For a set of 11 crystals of space group C2, the task is to find one with a formation energy of −1.59 eV/atom, within 0.10 eV/atom. Candidates are calculated one by one with PBEsol in VASP.

The table below lists the mean nearest-neighbour distance of every candidate, taken from earlier calculations.

| candidate | mean nearest-neighbour distance (Å) |
|---|---|
| RbK3Ta4O12 | 2.07 |
| Cu5Ag3O4 | 1.89 |
| Al5Sb2AsN2 | 2.12 |
| ZrSi2O6 | 1.66 |
| Si5Sn7 | 2.54 |
| RbLiMn3O6 | 1.99 |
| KCrAs2O7 | 1.82 |
| Nb3AsP2 | 2.52 |
| Ti2CuW3 | 2.63 |
| In2Ag2TeS3 | 2.53 |
| TaNbC2 | 2.22 |

The choice was guided by earlier results for crystals of space group C2, among which those with a larger mean nearest-neighbour distance mostly also have a higher formation energy.

In2Ag2TeS3 is calculated first, with a result of −0.36 eV/atom. The value lies above the target. The next candidate, Al5Sb2AsN2, has a smaller mean nearest-neighbour distance of 2.12 Å and gives −0.47 eV/atom. Too high, so a crystal with a smaller mean nearest-neighbour distance is tried: KCrAs2O7, at 1.82 Å, which gives −1.53 eV/atom. This crystal is therefore the one the search was looking for.